**Searching crystals that contain barium for a wanted effective electron mass**

Here the search runs over crystals, not settings: 13 crystals that contain barium, each calculated in turn with PBE in GPAW 26.7.0, until one has an effective electron mass of 1.19 mₑ within 0.03 mₑ. The structures themselves were relaxed with PBEsol, not with the method used for the values.

The table below lists the band gap of every candidate, taken from earlier calculations.

```
candidate      structure  band gap (eV)
BaZrPb2O7           Imma          0.646
Ba2TiPbO6          Fm-3m          1.602
BaSrCd2As4O14         P1          2.664
BaSr2Ti3O9          Cmmm          1.867
BaSr3Mg2P3Cl3         Cm          0.565
Ba3MgSn4O12         Pmm2          1.319
BaTiAl2O6            R32          1.586
BaSrHfTiO6          Pmm2          2.564
BaLiGaP2           I-4m2          0.448
BaSrZrTiO6          Pmmm          2.363
BaLiAgGeSe4          I-4          0.640
BaW2PbO8             I-4          3.612
BaSrZrPbO6         F-43m          2.600
```

For crystals that contain barium, earlier results suggest that the effective electron mass is mostly larger when the band gap is larger. We let this guide the search.

Starting with BaLiAgGeSe4, we get an effective electron mass of 0.41 mₑ. That is too low, so the next crystal should have a larger band gap: BaW2PbO8, with 3.612 eV. It gives 1.17 mₑ. That matches 1.19 mₑ closely enough, and we have found our crystal.